This search goes through 9 crystals of space group Pm looking for a minimum direct gap of 1.100 eV, within 0.030 eV. We run PBE+D3(BJ) in VASP on one candidate at a time. Here is the mean nearest-neighbour distance of every candidate, as found in earlier calculations.

```
candidate	mean nearest-neighbour distance (Å)
LuNbP2I2	2.6195
Mo4Te5S3	2.5593
MgZn2Sn3O6	2.0329
Ir2Br3Cl3	2.4204
Zr4Se3S5	2.5540
MgZnO2	1.9752
W4Se7S	2.5031
CrWO6	1.6886
Bi5Sb3Se12	2.7628
```

Previous calculations on crystals of space group Pm show a pattern: where the mean nearest-neighbour distance is larger, the minimum direct gap is mostly smaller. This steers our choice.

The search opens with Ir2Br3Cl3. Its minimum direct gap is 1.172 eV. The result is above the target, so the next pick has a larger mean nearest-neighbour distance. That is W4Se7S, with 2.5031 Å, and it gives 1.091 eV. With that, we have found the crystal we wanted, and no further candidates need checking.